# Finding the biaxial strain in the (001) plane that gives Hf2TiNbO8 (Cmmm) a chosen density

We want the density of Hf2TiNbO8 (Cmmm) to come to 7.374 g/cm³, within 0.010 g/cm³, and ask which biaxial strain in the (001) plane achieves this. The answer comes from PBEsol calculations in VASP 6.6.1. Only the settings 0, +0.8, +1.6 and +2.4 % are open to calculation, and no values in between can be tried.

The search opens with a run at +2.4 %, which gives 7.149 g/cm³. So far the value is too low. Physics gives a clear hint here: stretching a crystal usually lowers its density. Following that hint, we move to +0.8 % and obtain 7.302 g/cm³. Drawing a straight line through the last two results, we expect the target at roughly +0.05 %. We run at 0 %, the closest available setting, and obtain 7.378 g/cm³. That is close enough to the target of 7.374 g/cm³, so we stop.